This section determines the biaxial strain in the (001) plane at which the volume per atom of Ba2ScNbO6 (Fm-3m) equals 14.38 Å³ to within 0.03 Å³, using PET-OMat-S+D3(BJ) calculations in UPET 0.3.1. The available runs are restricted to -1.6, -0.8, 0, +0.8 and +1.6 %, and no intermediate settings can be computed.

The first run, at +1.6 %, gives 14.52 Å³.

The current value is too high. It is known that stretching a crystal usually gives it more volume. The search therefore moves to 0 %, which yields 14.20 Å³.

The straight line through the two most recent results meets the target at roughly +0.90 %. At +0.8 %, the nearest setting that can be used, the calculation gives 14.36 Å³.

This value meets the target of 14.38 Å³ within the tolerance, and no further run is needed.

The table below lists every run from the preceding description, ordered by time of execution.

| strain (%) | volume per atom (Å³) |
|---|---|
| 1.6 | 14.52 |
| 0 | 14.20 |
| 0.8 | 14.36 |